Finding the pressure that gives NbNiSi4 (F222) a chosen change in volume per atom

The change in volume per atom of NbNiSi4 (F222) should come to −1.4 %, within 0.2 %. The question is which pressure achieves this. Runs with PBE in VASP are used to find out. The search is limited to 2, 4, 6 and 8 GPa. Runs cannot be made at any other setting.

A first calculation at 8 GPa gives −4.8 %. No setting lies past the one used first. That first value was too low. The search can therefore move in one direction only. It moves to 4 GPa, which gives −2.5 %.

A straight line through the last two runs reaches the target at about 2.1 GPa. The nearest available setting is 2 GPa. It gives −1.3 %. That is close enough to −1.4 %. No further runs are needed.